Target: a uniaxial stress of 1.0 GPa for LiAg7 (Fm-3m), within 0.2 GPa. Setting: strain along [110] under uniaxial stress. Method: LDA in the unnamed code. For this, the options are -1.6, -0.8, +0.8 and +1.6 %, with nothing outside that list.

Run one is at +1.6 % and comes out at 1.7 GPa. The value so far is too high. Since more stretching needs more tensile stress, the next run uses +0.8 %, which gives 0.9 GPa. Close enough to 1.0 GPa, so no further runs are needed. An interpolation between the runs puts the exact value of 1.0 GPa at about +0.900 %.